Which of 9 crystals that contain cadmium has a band gap of 1.336 eV, within 0.050 eV? To answer this, the band gap is calculated with PBEsol in VASP for one candidate after another.

The following table gives the formation energy of the candidates, based on earlier calculations.

| candidate | formation energy (eV/atom) |
|---|---|
| ZnCdHg4Te6 (Cm) | -0.220 |
| Cd4HgS5 (Imm2) | -0.529 |
| Cd5HgTe6 (P-3m1) | -0.222 |
| Sr3Al6InCd2Sb3 (P31m) | -0.158 |
| CdAl2O4 (spinel) | -2.541 |
| Li2CdSb (Heusler) | -0.410 |
| Zn2Cd2Se3S (Pm) | -0.614 |
| Cd3HgS4 (Pm) | -0.507 |
| Cd4TeSe3 (P-43m) | -0.503 |

Since earlier results for crystals that contain cadmium mostly pair a higher formation energy with a smaller band gap, the formation energy of each candidate serves as a guide to its band gap. The first candidate is ZnCdHg4Te6, and its band gap comes out at 0.000 eV. The result is below the target. We therefore move to a crystal with a lower formation energy, namely Zn2Cd2Se3S (-0.614 eV/atom), which gives 0.862 eV. That is too low. A candidate with a lower formation energy is needed, so CdAl2O4 (-2.541 eV/atom) comes next and gives 2.736 eV. The search stops here. Based on the results collected and the rule used for the search, the crystal we are looking for should have a formation energy between -2.541 eV/atom and -0.614 eV/atom, but no candidate that has not yet been tried lies in that interval. The nearest value found was 0.862 eV, for Zn2Cd2Se3S.